This entry documents a search for the thickness of a film with (100) faces at which SnO2 (rutile) attains a band gap of 1.675 eV (tolerance 0.010 eV), using PBEsol in GPAW. Calculations are available only at the following settings: 4.8, 7.2, 9.5 and 11.9 Å.

The search begins at 9.5 Å, where the result is 1.654 eV. The result lies below the target. To establish the direction, a second calculation is performed at 11.9 Å, which yields 1.538 eV. The change went in the wrong direction. The search therefore turns to 7.2 Å, which gives 1.681 eV. The result is close enough to 1.675 eV, so no further runs are needed. The search took three runs.